### Screening crystals of two elements for a target density

We look for a crystal with a density of 10.22 g/cm³, within 0.30 g/cm³, among 12 crystals of two elements. Each candidate is calculated separately with r2SCAN, using the unnamed code.

The following table lists the candidates together with their known mean atomic mass.

```
candidate            mean atomic mass (u)
Hg3S (P6/mmm)                      158.46
CsH (R3m)                           66.96
Hf2Si (P6/mmm)                     128.35
TiO2 (anatase)                      26.62
PbO2 (rutile)                       79.73
TiSi2 (cubic Laves)                 34.68
Ti3Si (P6_3/mmc)                    42.92
CaO (I4mm)                          28.04
NaH (P6_3/mmc)                      12.00
In2O3 (R-3c)                        55.53
NaH (rock salt)                     12.00
ZrO2 (Pca2_1)                       41.07
```

In earlier results for crystals of two elements, candidates with a higher mean atomic mass have mostly had a higher density. This is used here to narrow the choice. The search starts with TiO2. Its calculated density is 3.88 g/cm³. Since the last result is too low, Hf2Si is chosen next for its higher mean atomic mass of 128.35 u. The calculation gives 11.65 g/cm³. The result lies above the target, so the next choice is PbO2, with a lower mean atomic mass of 79.73 u. This gives 9.38 g/cm³. The search for a crystal with a target of 10.22 g/cm³ stops here without a result. Judging from the computed values and the guiding rule, such a crystal would need a mean atomic mass between 79.73 u and 128.35 u, and no candidate left to try lies in that interval. The nearest value came from PbO2, which reached 9.38 g/cm³.